# Exercise: the biaxial strain in the (0001) plane that gives Y2ScInN4 (R3m) a chosen maximum zone-centre phonon frequency without LO shift

Find the biaxial strain in the (0001) plane at which Y2ScInN4 (R3m) has a maximum zone-centre phonon frequency without LO shift of 630.7 cm⁻¹, within 3.0 cm⁻¹. The runs use PBEsol in VASP. The available settings are limited to -4.5, -3, -1.5 and 0 %.

A first run at 0 % yields 585.9 cm⁻¹. An end setting was used first and its value is too low. Only one side is left to search, and -3 % comes next, with 620.3 cm⁻¹.

A linear estimate gives about -3.9 %. The nearest setting that can be run is -4.5 %. It gives 637.6 cm⁻¹. Result: no setting found. The neighbours -4.5 % and -3 % bracket 630.7 cm⁻¹, both outside the tolerance, and -4.5 % comes closer, at 637.6 cm⁻¹. Interpolating linearly, 630.7 cm⁻¹ would be reached at about -3.9 %.